PET-OMat-S calculations in UPET 0.3.1 are used to identify, among 9 crystals of space group Cm, a crystal whose transverse speed of sound equals 3.765 km/s within 0.050 km/s. One candidate is calculated at a time.

Values of the mean nearest-neighbour distance from earlier calculations are given below for all candidates.

```
candidate    mean nearest-neighbour distance (Å)
BiSb3Te3Se3                                 2.91
ZrTi2V2N5                                   2.04
TaAl2SbO8                                   1.88
YAl2GaN4                                    1.95
NbVW2Si5                                    2.64
Si2Ge2PbC                                   2.23
SiGe4C                                      2.18
LuScC3N6                                    1.41
AlB3As2P2                                   2.07
```

For crystals of space group Cm, it is known from earlier results that the transverse speed of sound is mostly lower where the mean nearest-neighbour distance is larger. This relation is applied when candidates are chosen. Calculation of the first candidate, SiGe4C, gives 2.695 km/s. The result lies below the target, and the next candidate is therefore TaAl2SbO8, whose mean nearest-neighbour distance is smaller at 1.88 Å. A value of 3.740 km/s is obtained. The target of 3.765 km/s is thus met by this crystal, and no further candidates were examined.